This search looked for the pressure that brought the density of LiPN2 (I-42d) to 3.10 g/cm³, within 0.02 g/cm³, using PET-OMat-S calculations in UPET 0.3.1. The settings open to the runs were limited to 0, 5, 10, 15 and 20 GPa.

At 0 GPa, the first result was 2.89 g/cm³. The last value was too low. The next setting, 10 GPa, was taken from the side indicated by the fact that pressure raises the density, and the run gave 3.09 g/cm³. Since this lay within the tolerance, the search was complete.